Tuning the density of Mg3CdF8 (Cmmm) by share of F replaced by H

Using VASP 6.6.1 with PBEsol, we searched for the share of F replaced by H that brought the density of Mg3CdF8 (Cmmm) to 2.97 g/cm³, within a tolerance of 0.07 g/cm³. Only the settings 0, 25, 62.5, 75 and 100 % were available for the calculations.

A first calculation was performed at 25 % and yielded 3.46 g/cm³. As the value lay above the target and its dependence on the setting was not yet known, a second point at 62.5 % was calculated. It gave 3.13 g/cm³. A linear estimate from the last two runs placed the target near 81 %. The run at 75 %, the closest available setting, yielded 2.93 g/cm³. The result was accordingly accepted as matching the target of 2.97 g/cm³, and the search was stopped.